Finding a crystal with a chosen effective hole mass among crystals of three elements

Which of 10 crystals of three elements had an effective hole mass of 0.31 mₑ, within 0.07 mₑ? To find out, we calculated the effective hole mass of one candidate at a time, using WC in SIESTA. We began by looking up the minimum direct gap of each candidate, which earlier calculations had already provided. These values are collected here.

```
candidate         minimum direct gap (eV)
LaTaO4 (Cmmm)                       2.634
Zn3CdO4 (Amm2)                      0.395
Zr3Hf3N8 (R-3m)                     0.797
MgZn5O6 (P-3m1)                     1.535
Li2PtCl6 (Fm-3m)                    1.327
Zn5Se4S (R3m)                       1.428
SnC2O6 (C2)                         2.824
K3I2Br (P-3m1)                      3.969
MgSnO3 (R-3)                        2.529
TaNb3N4 (Pmm2)                      0.624
```

Among crystals of three elements, a larger minimum direct gap had mostly gone together with a larger effective hole mass in earlier results. This pattern helped us decide which candidate to try. As the first candidate we took MgZn5O6. The result was 1.08 mₑ. Too high. We moved to a crystal with a smaller minimum direct gap and chose Zn3CdO4, at 0.395 eV. Its result was 0.26 mₑ. That was close enough, and we had found the crystal we were after.